Using LDA in PySCF 2.15.1, we went through 11 crystals of space group R3m one candidate at a time, looking for one with a minimum direct gap of 0.371 eV, within 0.040 eV. All structures were taken from an earlier relaxation with PBEsol. The mean atomic mass is already known for every candidate and is listed below.

| candidate | mean atomic mass (u) |
|---|---|
| AlGaSbP | 62.36 |
| AlIn4P5 | 64.11 |
| SnPb4Te4Se | 153.69 |
| HfSiC2 | 57.65 |
| Cd2SeS | 83.96 |
| TiSiC2 | 24.99 |
| Al2AsP | 39.96 |
| Cd2SnPb2S5 | 91.82 |
| AlBAs2 | 46.91 |
| Al2In3P5 | 55.33 |
| ZrSiC2 | 35.83 |

Earlier results for crystals of space group R3m show that those with a higher mean atomic mass mostly have a smaller minimum direct gap, and we use this to guide the choice among them.

The search starts with Al2In3P5, which gives 1.038 eV.

The value lies above the target, so we move to Cd2SeS, whose higher mean atomic mass of 83.96 u should help. It gives 0.453 eV.

A straight line through the last two results puts the target at a mean atomic mass of about 87.97 u. Of the candidates left, Cd2SnPb2S5 comes nearest, with 91.82 u, and it gives 0.508 eV.

The rule of thumb fails for Cd2SnPb2S5, whose result moved away from the target. The mean atomic mass is clearly not all that counts, but we keep going. Since the value is too high, the next candidate should have a higher mean atomic mass. We chose SnPb4Te4Se, with 153.69 u, and found 0.377 eV.

This is close enough to 0.371 eV to satisfy the tolerance, and we take this crystal as the result.